### Crystals that contain carbon screened by minimum direct gap

The aim was to find which of 12 crystals that contain carbon had a minimum direct gap of 1.5 eV, within 0.2 eV. The minimum direct gap was calculated with PBEsol+D3(BJ) in VASP, one candidate at a time.

Before the search, the volume per atom of each candidate was known from earlier calculations. The values were these.

\begin{tabular}{lrr}
\hline
candidate & structure & volume per atom (Å³) \\
\hline
SnC & zinc blende & 15.800 \\
GeC & P3m1 & 11.921 \\
KCdCO3F & P-6m2 & 13.640 \\
CO2 & I-4m2 & 7.982 \\
SiC & P6\_3mc & 10.173 \\
Si2PbC3 & Imm2 & 12.294 \\
KCdCClO3 & P-6m2 & 15.782 \\
KCdHCO3 & P-6m2 & 12.902 \\
CO2 & Pnma & 14.231 \\
CO2 & R32 & 9.140 \\
SiGe2C3 & P3m1 & 11.341 \\
SnC & wurtzite & 15.752 \\
\hline
\end{tabular}

The choice of candidates followed earlier results for crystals that contain carbon, in which a larger volume per atom mostly came with a smaller minimum direct gap.

The first candidate was SiGe2C3, with a minimum direct gap of 3.2 eV.

Since the value was above the target, the search moved to a larger volume per atom with KCdHCO3, at 12.902 Å³, which gave 1.4 eV.

This crystal met the tolerance, and the search stopped after two runs.